Screening crystals that contain tungsten for a prescribed formation energy

The question to be answered is which of 10 crystals that contain tungsten has a formation energy of -0.608 eV/atom, within 0.030 eV/atom. The formation energy is calculated for one candidate at a time with PBE+D3(BJ) in VASP 6.6.1.

For each candidate, the volume per atom has been calculated previously. These values are collected in the table.

| candidate | volume per atom (Å³) |
|---|---|
| ZrW3Te4S4 (P3m1) | 21.243 |
| NbVW2S8 (Pmm2) | 17.498 |
| W3MoSe4S4 (Pm) | 18.610 |
| Ti3WSe5S3 (Pm) | 19.702 |
| ReWSn2S8 (P3m1) | 19.598 |
| ZrWTe2Se2 (P2/m) | 23.581 |
| NbWSe2S2 (P3m1) | 19.224 |
| W3SnTe2Se6 (Pm) | 22.636 |
| TaWTe3Se (Pm) | 23.800 |
| PtW2S6 (P3m1) | 17.807 |

Earlier results for crystals that contain tungsten show that those with a larger volume per atom mostly have a higher formation energy. This is used to guide the choice of the next candidate.

The search is begun with NbVW2S8, for which -1.002 eV/atom is obtained. A value below the target calls for a crystal with a larger volume per atom. The choice falls on ZrW3Te4S4 (21.243 Å³), which yields -0.590 eV/atom. This crystal meets the target within the tolerance, and no further candidates are examined after two runs.